There are 11 candidates, all of them crystals of 5 elements. We want one with a band gap of 5.194 eV, accurate to 0.200 eV. The calculations use HSE06, run in VASP. Before these calculations, all structures had been relaxed with PBEsol. The following table lists the mean atomic mass of each candidate, which is known beforehand.

```
candidate,structure,mean atomic mass (u)
BaMgHfTiO6,F-43m,48
Hf2Ti4SiGeO16,I222,38
Ba3GeSnB6O16,P1,34
AlGaIn4As5P,Cm,80
TiSi2GeN4O2,P1,26
GaAg2BTe3Se,P1,95
YScTaNbO8,P2,45
Ga2In4SbAs2P3,Cm,80
Sc2Al2GaInN6,P1,34
CsKInAgCl6,F-43m,61
Cs2SnPbBrCl5,P4/mmm,85
```

Earlier results give us a guide for crystals of 5 elements. In them, the mean atomic mass and the band gap mostly move in opposite directions. So a higher mean atomic mass points to a smaller band gap.

First we take GaAg2BTe3Se. Its band gap is 1.639 eV.

We are below the target. We therefore move to a lower mean atomic mass. The candidate YScTaNbO8 has 45 u and gives 5.255 eV.

That is close enough to 5.194 eV. This crystal is our answer.